### Finding the share of Ca replaced by Li that gives Ca (fcc) the wanted mean nearest-neighbour distance

For Ca (fcc), the share of Ca replaced by Li is varied until the mean nearest-neighbour distance is 3.35 Å within 0.03 Å. Each run is a PET-OMAD-S calculation in UPET. Runs are possible only at 0, 25, 50, 75 and 100 %.

Starting at 25 %: 3.72 Å. Too high. With one point the direction is unknown, so the next run is at 50 %, giving 3.41 Å. The step helped but fell short. Continuing to 75 % gives 3.33 Å. The search ends with this run, as the result lies within the tolerance.